**Films with (0001) faces: looking for a chosen work function**

The aim is to find, among 10 films with (0001) faces, one whose work function is 4.108 eV to within 0.050 eV. Each candidate is calculated in turn with PBEsol, using VASP. We already have the mean nearest-neighbour distance for all candidates from earlier calculations. Here they are:

<table>
<tr><th>candidate</th><th>crystal structure</th><th>film</th><th>mean nearest-neighbour distance (Å)</th></tr>
<tr><td>Y(0001)</td><td>hcp</td><td>11.1 Å</td><td>3.429</td></tr>
<tr><td>ReW3(0001)</td><td>R-3m</td><td>3.6 Å</td><td>2.447</td></tr>
<tr><td>Co2Ni(0001)</td><td>CdI2 type</td><td>12.0 Å</td><td>2.425</td></tr>
<tr><td>In3Ni2(0001)</td><td>P-3m1</td><td>10.6 Å</td><td>2.619</td></tr>
<tr><td>LiZn3(0001)</td><td>P6_3/mmc</td><td>8.6 Å</td><td>2.665</td></tr>
<tr><td>MgAl2(0001)</td><td>–</td><td>7 Å, Al at the surface</td><td>2.960</td></tr>
<tr><td>Rh3Ru2(0001)</td><td>–</td><td>11 Å, Ru at the surface</td><td>2.610</td></tr>
<tr><td>Ti3In2(0001)</td><td>–</td><td>12 Å, In at the surface</td><td>2.836</td></tr>
<tr><td>Co(0001)</td><td>hcp</td><td>11.9 Å</td><td>2.398</td></tr>
<tr><td>Fe3Ni2(0001)</td><td>R-3m</td><td>4.0 Å</td><td>2.308</td></tr>
</table>

For films with (0001) faces, earlier calculations suggest that the mean nearest-neighbour distance and the work function tend to move in opposite directions: a larger mean nearest-neighbour distance mostly means a smaller work function. That guides which candidate to try. Our first calculation is for Y(0001) and gives 3.316 eV. That is too low, so a crystal with a smaller mean nearest-neighbour distance is next: Ti3In2(0001), whose mean nearest-neighbour distance is 2.836 Å. It gives 4.218 eV. A linear estimate based on the last two results gives a mean nearest-neighbour distance of roughly 2.908 Å. Among those left, MgAl2(0001) is closest at 2.960 Å. Its result is 4.112 eV. That matches the target of 4.108 eV, and the search ends after three runs.